Choosing the share of O replaced by Se that gives YTaO4 (P2/c) a target lattice parameter c

Using the unnamed code and HSE06, we search for the share of O replaced by Se at which YTaO4 (P2/c) reaches a lattice parameter c of 5.307 Å within 0.006 Å. Calculations are available only at the following settings: 0, 3.12, 6.25 and 12.5 %.

To start, we try 0 %, which gives 5.291 Å. Here the first result is too low, and it came from an extreme setting. That leaves settings on one side only. Taking 6.25 % next, we obtain 5.323 Å. Fitting a straight line to the last two results puts the target at roughly 3.1 %. Running at 3.12 %, the nearest setting, gives 5.322 Å. Between the neighbouring settings 0 % and 3.12 % lies the target, 5.307 Å, but neither result is within the tolerance. The search therefore ends without a match. The closest is 3.12 %, giving 5.322 Å. Interpolating in a straight line gives about 1.6 %.